**Screening crystals of space group C2 by band gap**

We calculate the band gap of 9 crystals of space group C2 one by one with PBEsol in VASP 6.6.1 until one reaches 2.020 eV within 0.080 eV.

The following table collects the mean nearest-neighbour distance of the candidates from earlier calculations.

\begin{tabular}{lr}
\hline
candidate & mean nearest-neighbour distance (Å) \\
\hline
CsRb3O4 & 2.1537 \\
AlIn3As2P2 & 2.4642 \\
In2B3N5 & 1.6138 \\
HfTaSi2Ge2 & 2.6167 \\
BiSbSe3 & 2.7173 \\
W2MoSi5Ge & 2.5605 \\
ZnAl4CdSe8 & 2.4234 \\
Li2Ga2TeO3 & 1.9529 \\
Zn2GePbAs4 & 2.4758 \\
\hline
\end{tabular}

For crystals of space group C2, earlier results show that the band gap mostly falls as the mean nearest-neighbour distance rises, with a larger mean nearest-neighbour distance giving a smaller band gap. This steers the search. The first candidate is W2MoSi5Ge, and its band gap comes out at 0.000 eV. The result is too low, so we move to a crystal with a smaller mean nearest-neighbour distance: Li2Ga2TeO3, with 1.9529 Å. It gives 1.881 eV. The last value lies below the target, so the next candidate needs a smaller mean nearest-neighbour distance. We choose In2B3N5 (1.6138 Å), which gives 2.066 eV. With this result the crystal matches 2.020 eV, and the search stops after three runs.